How I found the pressure for a chosen maximum atomic spin moment in VAsBr (Cmmm)

I wanted to find the pressure at which VAsBr (Cmmm) has a maximum atomic spin moment of 1.47 μB, give or take 0.01 μB, and used PBEsol in the unnamed code to get there. The only settings I can do runs at are 0, 1, 2, 3 and 4 GPa.

My first run was at 0 GPa, which gives 1.55 μB.

With the first run placed at one end of the range of settings and its result too high, all remaining candidates lie on a single side. Among them, 2 GPa comes next, and it gives 1.46 μB.

That meets the target within the tolerance, after two runs.